The question for this part of the work was at what volume per atom the pressure of Mg (Pm-3m) comes to 4.7 GPa, within 0.4 GPa. We answered it with LDA calculations in VASP. The set of settings we were able to run comprises 22.285, 22.779, 24.85, 25.885, 25.91, 26.125, 26.92 and 28.991 Å³ and nothing else.

The first run, at 26.125 Å³, gave -0.3 GPa. Since a smaller volume means a higher pressure, and the value found so far was too low, the search shifted to 25.91 Å³, where the result was -0.2 GPa. Since the previous step moved the right way without reaching the target, the next run was placed further on, at 25.885 Å³, giving -0.1 GPa. Drawing a straight line through the two most recent results puts the target near 24.685 Å³. We therefore chose 24.85 Å³, which is as close as the settings allow, and found 1.0 GPa. The last two runs, joined by a straight line, point to about 21.369 Å³. At 22.285 Å³, the nearest setting we could use, the calculation gave 4.9 GPa. Since this is within the tolerance, the search was complete.